We want the lattice parameter a of ZnCdSn2O4 (P4mm) to equal 3.929 Å, within 0.004 Å. The setting we vary is the pressure. Each run is a SevenNet-0+D3(BJ) calculation in SevenNet. Keep in mind that only a few settings are available. They are 0, 1.5, 3 and 6 GPa.

We begin at 0 GPa. The first run gives 3.973 Å.

The current value is too high. Here the physics helps, since pressure usually shortens the lattice parameters. The next setting is therefore 3 GPa. It gives 3.928 Å. The result is close enough to the target of 3.929 Å. We can stop the search now.